## Screening films that contain selenium by their ionisation energy

In this example we search among 13 films that contain selenium. The goal is an ionisation energy of 5.906 eV, within 0.050 eV. We run PBE calculations in the unnamed plane-wave code, one candidate after another. Here is a table of the mean nearest-neighbour distance for all candidates. The values come from earlier calculations.

<table>
<tr><th>candidate</th><th>crystal structure</th><th>film</th><th>mean nearest-neighbour distance (Å)</th></tr>
<tr><td>CdHgTeSe(11-20)</td><td>P3m1</td><td>4.6 Å</td><td>2.649</td></tr>
<tr><td>BiSbSe3(100)</td><td>Pnma</td><td>5.8 Å</td><td>2.709</td></tr>
<tr><td>GaInSe3(11-20)</td><td>R3c</td><td>3.4 Å</td><td>2.454</td></tr>
<tr><td>Mg2Hg2SeS3(11-20)</td><td>R3m</td><td>6.3 Å</td><td>2.455</td></tr>
<tr><td>SnPbSeS(11-20)</td><td>R3m</td><td>8.5 Å</td><td>2.720</td></tr>
<tr><td>Cd3Hg2Se2S3(11-20)</td><td>R3m</td><td>6.4 Å</td><td>2.544</td></tr>
<tr><td>InAgSe2(110)</td><td>I-42d</td><td>8.8 Å</td><td>2.590</td></tr>
<tr><td>MgSe(110)</td><td>rock salt</td><td>7.8 Å</td><td>2.585</td></tr>
<tr><td>Cd2HgTe2Se(010)</td><td>Imm2</td><td>6.9 Å</td><td>2.742</td></tr>
<tr><td>GeSn2Te2Se(11-20)</td><td>P3m1</td><td>4.3 Å</td><td>2.791</td></tr>
<tr><td>CdHg4TeSe4(010)</td><td>Imm2</td><td>9.0 Å</td><td>2.653</td></tr>
<tr><td>Zn2SeS(11-20)</td><td>–</td><td>8 Å, S at the surface</td><td>2.332</td></tr>
<tr><td>MgCdSe2(11-20)</td><td>R3m</td><td>6.5 Å</td><td>2.570</td></tr>
</table>

For films that contain selenium, a larger mean nearest-neighbour distance mostly goes with a lower ionisation energy. Earlier results show this. It helps us pick the next candidate.

1. The first candidate is Cd2HgTe2Se(010). Its ionisation energy comes out as 5.213 eV.
2. The target is higher than this. We move to a crystal with a smaller mean nearest-neighbour distance. That is Cd3Hg2Se2S3(11-20), at 2.544 Å. The result is 5.644 eV.
3. A straight line through the last two results puts the target at a mean nearest-neighbour distance of about 2.424 Å. Of the remaining candidates, GaInSe3(11-20) comes nearest (2.454 Å), and it gives 5.984 eV.
4. A linear estimate from the last two results places the target near a mean nearest-neighbour distance of 2.475 Å. The closest remaining candidate is Mg2Hg2SeS3(11-20), at 2.455 Å, giving 5.877 eV.

So this crystal matches the target of 5.906 eV. We can stop the search now.